This memo covers a search through 8 crystals of space group P6_3mc that contain selenium for a band gap of 1.704 eV, with a tolerance of 0.070 eV. I run LDA calculations in SIESTA on one candidate at a time. I collected the volume per atom of the candidates from earlier calculations in the following table.

```json
[
  {"candidate": "SnTeSe", "volume per atom (Å³)": 27.36},
  {"candidate": "HfSeS", "volume per atom (Å³)": 22.33},
  {"candidate": "TaSeS", "volume per atom (Å³)": 19.65},
  {"candidate": "VSeS", "volume per atom (Å³)": 17.43},
  {"candidate": "MoTeSe", "volume per atom (Å³)": 21.89},
  {"candidate": "MgZnSe2", "volume per atom (Å³)": 24.02},
  {"candidate": "NbSeS", "volume per atom (Å³)": 19.85},
  {"candidate": "MgSe", "volume per atom (Å³)": 25.99}
]
```

I picked the candidate using earlier results for crystals of space group P6_3mc that contain selenium, where the band gap is mostly larger when the volume per atom is larger.

Starting with VSeS, I obtain a band gap of 0.000 eV. The value lies below the target, which points to a larger volume per atom. The next candidate is MgZnSe2, with 24.02 Å³, and it yields 1.703 eV. That is within tolerance of the target, so this is the crystal the search was for.